The target is a maximum zone-centre phonon frequency without LO shift of 528 cm⁻¹ for Si (diamond), to within 2 cm⁻¹. The setting varied is biaxial strain in the (111) plane, and each run uses PBEsol in ABINIT. The data cover the settings -2.4, -1.2, 0, +1.2 and +2.4 % and no others.

At 0 %, the starting point, the result is 508 cm⁻¹.
Since one run cannot show the direction, a second is made at +1.2 % after this low value. It returns 503 cm⁻¹.
The direction was wrong. At -2.4 %, on the other side, the result is 529 cm⁻¹.
Here the result is close enough to 528 cm⁻¹ to fall within the tolerance, which ends the search.
For exactly 528 cm⁻¹, interpolating between runs gives a setting of about -2.29 %.

For reference, the runs appear here in the order in which they were made.

| strain (%) | max. phonon at Γ, no LO shift (cm⁻¹) |
|---|---|
| 0 | 508 |
| 1.2 | 503 |
| -2.4 | 529 |